Search over biaxial strain in the (100) plane for a set minimum direct gap of Zn2TeSe (P-4m2)

The question is which biaxial strain in the (100) plane brings the minimum direct gap of Zn2TeSe (P-4m2) to 0.47 eV, within 0.01 eV. Calculations with PBEsol+SOC in GPAW answer it. The structures were relaxed beforehand with PBE. Runs are possible only at -1, -0.5, 0, +0.5 and +1 %.

Starting at 0 % yields 0.50 eV. The result lies above the target. With one point, the trend is unknown. The next run, at -0.5 %, gives 0.53 eV. The linear estimate from the last two runs is about +0.50 %. The closest setting on offer is +0.5 %. The result is 0.48 eV. The result lies within the tolerance. No further runs are needed.